# The pressure at which PF3 (P6_3) reaches a chosen density

This section determines the pressure for which PF3 (P6_3) attains a density of 2.386 g/cm³, to within 0.030 g/cm³, using rev-vdW-DF2 calculations in Quantum ESPRESSO. It should be kept in mind that the runs are restricted to the settings 0, 1, 2, 3 and 4 GPa.

The initial run is made at 3 GPa and gives 2.610 g/cm³. Pressure raises the density, as is known from physics. With the current value too high, this fixes the side on which the next setting lies, and 2 GPa was therefore run. Its result was 2.484 g/cm³.

By a linear estimate from the two most recent runs, the target lies at about 1.2 GPa. The calculation at the nearest available setting, 1 GPa, gives 2.315 g/cm³. No available setting meets the target. The neighbouring settings 1 GPa and 2 GPa give results on either side of 2.386 g/cm³, but both lie outside the tolerance. Of the two, 1 GPa comes closer, with 2.315 g/cm³, and a linear interpolation between them places the target at about 1.4 GPa.